We search for the biaxial strain in the (0001) plane that brings the minimum direct gap of NaLiNb2O6 (R3) to 3.143 eV ± 0.010 eV, using rev-vdW-DF2 in CP2K. Before these calculations, the structures were relaxed with PBEsol. Runs are restricted to 0, +1.2, +2.4 and +3.6 %, with no intermediate settings possible.

A first calculation at 0 % returns 3.221 eV. Since the first run, at the extreme setting, came out too high, the search can only move in one direction. +2.4 % comes next and gives 3.112 eV. A straight line through the last two runs reaches the target at about +1.7 %. The nearest available setting is +1.2 %, which gives 3.168 eV. Neither +1.2 % nor +2.4 % gives a result within the tolerance, although the target of 3.143 eV lies between them and no setting exists in between. The best is +1.2 %, with 3.168 eV. A straight line through both results meets the target at roughly +1.7 %.